## Finding the share of Ga replaced by Al that gives GaAs (zinc blende) a chosen maximum zone-centre vibration frequency

The task is to find the share of Ga replaced by Al at which the maximum zone-centre vibration frequency of GaAs (zinc blende) reaches 332 cm⁻¹, within 4 cm⁻¹. Calculations with GFN1-xTB in tblite answer it. The search is limited to 0, 25, 50 and 75 %. Runs cannot be made at any other setting.

The opening run uses 0 %. It yields 209 cm⁻¹.

The first run used the setting at one end of the range. Its value was too low. Only settings on one side remain. The next run uses 50 %. It gives 329 cm⁻¹.

The result meets the target of 332 cm⁻¹ within the tolerance. The search stops after two runs.